Using PBE in VASP, I calculate the Fermi velocity of 9 crystals that contain terbium one at a time until one gives 0.785 ×10⁵ m/s within 0.010 ×10⁵ m/s.

The volume per atom of each candidate is known from earlier calculations and is listed below.

| candidate | structure | volume per atom (Å³) |
|---|---|---|
| TbTe | rock salt | 30.9 |
| TbSe | rock salt | 25.2 |
| TbTe | WC type | 31.3 |
| TbO | rock salt | 14.5 |
| TbS | rock salt | 22.0 |
| TbInAu2 | Heusler | 21.8 |
| Tb3Al | Cu3Au type | 26.6 |
| TbBi | rock salt | 32.8 |
| TbN | rock salt | 14.8 |

Among crystals that contain terbium, those with a larger volume per atom have mostly shown a lower Fermi velocity in earlier results. I relied on this when selecting candidates.

The first candidate is TbS, with a Fermi velocity of 1.008 ×10⁵ m/s.

Too high, so next comes TbSe with a larger volume per atom of 25.2 Å³, giving 0.999 ×10⁵ m/s.

To bring the value down, I pick Tb3Al, with a larger volume per atom (26.6 Å³), and get 0.785 ×10⁵ m/s.

So this crystal is the one I was looking for, found after three runs.